Which strain along [001] under uniaxial stress brings the volume per atom of MgIn (P4/mmm) to 23.505 Å³? We accept results within 0.010 Å³. Each run is done with VASP at the PBE level. Runs are only possible at -1.5, -1, -0.5 and 0 %.

Run 1 is at 0 % and gives 23.577 Å³. The last result is too high. The relevant physics is that stretching a crystal usually gives it more volume. -1 % lies on the side this suggests. Its result is 23.482 Å³. The target lies between the results at -1 % and 0 %. So the next run is at -0.5 %, between them. It gives 23.530 Å³. The target of 23.505 Å³ lies between the results for -1 % and -0.5 %. These two settings are neighbours. Neither result falls within the tolerance. The nearest is -1 %, at 23.482 Å³. A linear estimate puts the matching setting at about -0.76 %.